### Control of mean nearest-neighbour distance in GaAlSb2 (P-4m2) by biaxial strain in the (001) plane

This memo describes a search for the biaxial strain in the (001) plane at which GaAlSb2 (P-4m2) has a mean nearest-neighbour distance of 2.6269 Å, with a tolerance of 0.0010 Å. The calculations use PET-OMAD-S in UPET. Only the following settings can be evaluated: -3, -2, -1 and 0 %.

An initial run is made at 0 % and gives 2.6529 Å. At this stage the result is too high. It is known that stretching a crystal usually moves its atoms apart. The search therefore moves to -1 %, where the value is 2.6438 Å. A linear estimate from the last two runs places the target near -2.9 %. The run is therefore made at -3 %, the closest available setting, and gives 2.6267 Å. This meets the tolerance, and the search is complete after three runs.

The runs described above are listed below in the order in which they were made.

| strain (%) | mean nearest-neighbour distance (Å) |
|---|---|
| 0 | 2.6529 |
| -1 | 2.6438 |
| -3 | 2.6267 |